Search over strain along [001] under uniaxial stress for a specified uniaxial stress of Ba2NbBiO6 (Pmm2)

We require the strain along [001] under uniaxial stress that brings the uniaxial stress of Ba2NbBiO6 (Pmm2) to −0.108 GPa (tolerance 0.030 GPa). Runs were made with UPET 0.3.1 at the PET-MAD-S 1.6 level. The settings that can be calculated are -2, -1, +1 and +2 %. Values in between cannot be run.

The first run, at +1 %, gives 0.247 GPa. The value so far is too high. Since more stretching needs more tensile stress, the next setting is −2 %, on the side this indicates. It gives −0.235 GPa. The last two runs, joined by a straight line, point to about −1.2 %. The run at −1 %, the nearest available, gives −0.106 GPa. That is close enough to the target, and the search stops at this point.